Finding the strain along [11-20] under uniaxial stress that gives CdS (wurtzite) a target volume per atom

Which strain along [11-20] under uniaxial stress gives CdS (wurtzite) a volume per atom of 25.212 Å³, to within 0.010 Å³? Runs with PET-MAD-S 1.6 in UPET 0.3.1 settle the question. For this task, you pick your runs from -2, -1, 0, +1 and +2 % and from nothing else.

Run one uses +1 % and returns 25.404 Å³. So far the result is too high. We know that stretching a crystal usually gives it more volume. This tells us which side to search, and the next run uses -1 %, which gives 25.282 Å³. Drawing a straight line through the last two results puts the target near -2.1 %. The run at -2 %, the nearest setting, gives 25.206 Å³. With this result the search is complete.